**Among crystals that contain lanthanum, a crystal with the wanted transverse speed of sound**

The question for this entry: which of 9 crystals that contain lanthanum has a transverse speed of sound of 0.90 km/s, within 0.08 km/s? We calculate the transverse speed of sound with SevenNet-0 in SevenNet 0.13.0, one candidate at a time. Earlier calculations give the mean nearest-neighbour distance for each candidate, as listed below.

```json
[
  {"candidate": "LaY", "structure": "P3m1", "mean nearest-neighbour distance (Å)": 3.62},
  {"candidate": "La3Y3Nb2O14", "structure": "Pm", "mean nearest-neighbour distance (Å)": 2.13},
  {"candidate": "LaScAl4", "structure": "Pmma", "mean nearest-neighbour distance (Å)": 2.88},
  {"candidate": "La4SeSO4", "structure": "P2/m", "mean nearest-neighbour distance (Å)": 2.54},
  {"candidate": "La2Cu2PbO6", "structure": "I4/mmm", "mean nearest-neighbour distance (Å)": 2.14},
  {"candidate": "Sr3LaBi2", "structure": "Immm", "mean nearest-neighbour distance (Å)": 3.42},
  {"candidate": "Li3LaBiP", "structure": "P3m1", "mean nearest-neighbour distance (Å)": 2.71},
  {"candidate": "LaAs", "structure": "rock salt", "mean nearest-neighbour distance (Å)": 3.09},
  {"candidate": "La3TiAl2O9", "structure": "P-3m1", "mean nearest-neighbour distance (Å)": 2.07}
]
```

Among crystals that contain lanthanum, a larger mean nearest-neighbour distance mostly goes with a lower transverse speed of sound, according to earlier results. This tells us where to look first.

Our first calculation is for La4SeSO4: 2.66 km/s. Above target, so we go to LaY, whose mean nearest-neighbour distance is larger at 3.62 Å. Result: 0.93 km/s. The result lies within the tolerance, so this crystal is the one we wanted.